We look for the biaxial strain in the (0001) plane that brings the mean nearest-neighbour distance of Zr2Hf2SnS10 (P-3m1) to 2.566 Å, with a tolerance of 0.001 Å. The calculations use PBE+D3(BJ) as implemented in GPAW. We can run calculations at -0.75, 0, +0.75 and +1.5 %, and at no other settings.

The first run, at +0.75 %, gives 2.560 Å.

So far the value is too low. Since stretching a crystal usually moves its atoms apart, the next run moves to the side that this points to, with +1.5 %, and gives 2.566 Å. With 2.566 Å at +1.5 %, the target of 2.566 Å is reached, after two runs.